Using PBE+U in VASP 6.6.1, we calculated the volume per atom of one candidate at a time, looking among 9 crystals of space group P6_3mc for a value of 10.13 Å³ within 0.70 Å³.

Before any runs were made, the mean atomic mass of every candidate was available, and the table listed it.

```json
[
  {"candidate": "Gd8Mg3Co", "mean atomic mass (u)": 115.82},
  {"candidate": "K6FeO4", "mean atomic mass (u)": 32.22},
  {"candidate": "Li2NbNi3O8", "mean atomic mass (u)": 29.35},
  {"candidate": "Li2Ni3WO8", "mean atomic mass (u)": 35.84},
  {"candidate": "Ba3VBO7", "mean atomic mass (u)": 48.81},
  {"candidate": "RbKCrF6", "mean atomic mass (u)": 32.28},
  {"candidate": "Gd3Ga4Cu8", "mean atomic mass (u)": 83.93},
  {"candidate": "MnZnCr3O8", "mean atomic mass (u)": 31.10},
  {"candidate": "NaEuSn", "mean atomic mass (u)": 97.89}
]
```

For crystals of space group P6_3mc, earlier results indicated that a higher mean atomic mass mostly went with a larger volume per atom. We used this to choose among the candidates.

Starting with K6FeO4, we found a volume per atom of 21.49 Å³. Since the last result was too high, a candidate with a lower mean atomic mass was taken. For Li2NbNi3O8 (29.35 u), 10.26 Å³ was obtained. The value was close enough to 10.13 Å³, and the search stopped with this crystal.